### Biaxial strain in the (001) plane required for a target volume per atom in W5Mo2 (Fmmm)

Calculations with PET-OMat-S in UPET were used to find the biaxial strain in the (001) plane at which the volume per atom of W5Mo2 (Fmmm) came to 15.912 Å³, to within 0.060 Å³. Runs were available for -3, -1.5, 0, +1.5 and +3 %, and only for these.

Starting at 0 %, the calculation returned 16.065 Å³. It is known that stretching a crystal usually gives it more volume. With the value too high, -1.5 % was chosen next and gave 15.789 Å³. Neither -1.5 % nor 0 % gave a result within the tolerance, although the target of 15.912 Å³ lay between their results and no available setting lay between them. The closest result was 15.789 Å³, for -1.5 %. A straight line between the two results reached the target at about -0.8 %.